# Selection from crystals that contain aluminium by band gap

The search covers 14 crystals that contain aluminium, with a target band gap of 4.13 eV and a tolerance of 0.20 eV. Calculations are made with LDA in VASP, one candidate at a time. Relaxation of the crystal structures had been carried out with PBE in advance. The following table gives the mean atomic mass of each candidate, known in advance.

| candidate | mean atomic mass (u) |
|---|---|
| Al7As6P (Imm2) | 47.8 |
| Sc3AlGaN5 (R3m) | 30.2 |
| AlBN2 (P3m1) | 16.5 |
| ZrAl2PbSe6 (I-42m) | 82.6 |
| La2YAlO6 (P4/mmm) | 49.0 |
| Y3Ti3Al2C2 (P4mm) | 48.8 |
| Al3Ga2AsP4 (R3m) | 41.9 |
| TiAl (WC type) | 37.4 |
| Al3GaO6 (R3) | 24.7 |
| Al5GaAs6 (C2/m) | 54.5 |
| Al2GaB3P6 (Cm) | 28.5 |
| YScAlInN4 (Cm) | 41.5 |
| Al4Co2NiRh (P4/mmm) | 48.4 |
| TaNbAl4 (Imma) | 63.6 |

In choosing among the candidates, use is made of the observation that, for crystals that contain aluminium, a higher mean atomic mass mostly goes with a smaller band gap.

1. For TiAl, the first candidate, the band gap comes out as 0.00 eV.
2. Since the value is too low, AlBN2 is calculated next for its lower mean atomic mass of 16.5 u. The result is 4.06 eV.

This matches 4.13 eV within the tolerance, so the search is concluded with this crystal.